For La3Sc3Tl2C2 (P-4m2), the question is what biaxial strain in the (001) plane gives a density of 7.071 g/cm³, within 0.030 g/cm³. Runs at different settings were calculated in VASP with PBEsol. Calculations can only be carried out at the following settings: -3, -1.5, 0, +1.5 and +3 %.

The value at 0 %, the first setting tried, is 7.218 g/cm³.

The current result is too high. From physics it is known that stretching a crystal usually lowers its density. Following this, the next run used +1.5 % and gave 7.062 g/cm³.

This meets the target of 7.071 g/cm³ within the tolerance, and the search ends.

If the runs are interpolated, the setting for exactly 7.071 g/cm³ comes out as about +1.41 %.